Using UPET 0.3.1 and PET-OMat-S, we look for the biaxial strain in the (100) plane at which the calculated volume per atom of Zn3CdHg2O6 (Cm) equals 15.3 Å³, allowing a deviation of 0.1 Å³. Only -3, -1.5, 0, +1.5 and +3 % are available as settings for the runs, and any answer must be chosen from among them.

Our first run is at 0 %, and it comes out at 14.9 Å³. Since the value is too low and stretching a crystal usually gives it more volume, there is no need to test settings on the other side. The next run, at +1.5 %, produces 15.1 Å³. If we draw a straight line through the two most recent results, it meets the target near +3.0 %. We therefore run at +3 %, the closest setting we can use, and get 15.3 Å³. This meets the target of 15.3 Å³ within the tolerance, and the search is complete.